Which of 13 crystals of space group P3m1 that contain nitrogen has a Debye temperature of 805.21 K, within 10.00 K? To answer this, we run PET-OMat-S calculations in UPET, one candidate at a time.

From earlier calculations, I already know the volume per atom of every candidate:

```
candidate  volume per atom (Å³)
Nb4V2C3N3                10.534
Zr2HfCN2                 12.300
Al3AsPN                  17.956
Ti2MoCN2                  9.954
CrRuN2                   11.039
YScGaN3                  11.991
TaCrMo4N6                 9.966
ScIn2N3                  15.554
Cr2Mo2CN3                 9.261
ZrMo2CN2                 10.940
ZrHfVN3                  10.964
ZrNb5CN5                 11.198
HfTaAlN3                 10.392
```

For crystals of space group P3m1 that contain nitrogen, earlier results link a larger volume per atom to a lower Debye temperature in most cases, and this guides the choice.

Our first calculation treats TaCrMo4N6 and gives a Debye temperature of 681.97 K. The value falls short of the target. We therefore try Cr2Mo2CN3, which has a smaller volume per atom of 9.261 Å³, and obtain 804.06 K. That is close enough to 805.21 K, and the search ends with this crystal.